### Searching films that contain strontium for a wanted ionisation energy

The goal is an ionisation energy of 4.367 eV, within 0.200 eV. The candidates are 12 films that contain strontium. We calculate them one after the other with HSE06@PBE, using GPAW 26.7.0. The structures used here come from an earlier relaxation with PBE, which is another method.

Here is the band gap for each candidate, taken from earlier calculations.

```
candidate	crystal structure	film	band gap (eV)
BaSrO2(110)	P4/mmm	13.6 Å	3.27
SrBr2(100)	Pnma	17.3 Å	5.53
Sr2SO(11-20)	R-3m	5.9 Å	2.53
SrHfCO(11-20)	R3m	3.4 Å	1.25
Sr2PdO3(100)	Immm	3.6 Å	1.81
Sr2ZrHfO6(001)	P2_1/c	8.8 Å	5.10
Sr2IBrCl2(11-20)	R3m	4.8 Å	5.07
SrCa2F6(110)	Immm	13.0 Å	8.52
Sr2MgB2O6(100)	C2/m	8.0 Å	4.77
SrAgSeF(100)	P4/nmm	10.5 Å	1.56
SrI2(100)	Pnma	12.6 Å	4.79
Sr4As2O(100)	I4/mmm	9.7 Å	1.05
```

Which candidate comes next? For films that contain strontium, earlier results help. A larger band gap there mostly means a higher ionisation energy.

The first candidate is SrBr2(100). The calculation gives 7.611 eV.

This is too high. So we pick a crystal with a smaller band gap: Sr2PdO3(100), with 1.81 eV. It gives 2.965 eV.

The linear estimate for the band gap is about 2.93 eV. No crystal left matches it exactly. BaSrO2(110) comes closest with 3.27 eV and gives 4.258 eV.

This is the crystal we were looking for.